Target: a mean nearest-neighbour distance of 2.059 Å ± 0.003 Å for Ti2TaVC4 (C2/m). Runs with PBEsol in GPAW vary the biaxial strain in the (001) plane until the target is met. Runs are possible only at -4.5, -3, -1.5 and 0 %.

The first try uses 0 % and yields 2.128 Å. The current result is too high. It is known that stretching a crystal usually moves its atoms apart. This points to -3 %, which gives 2.084 Å. A straight line through the last two results puts the target at roughly -4.7 %. At -4.5 %, the nearest setting available, the value is 2.059 Å. That is within the tolerance. The search ends after three runs.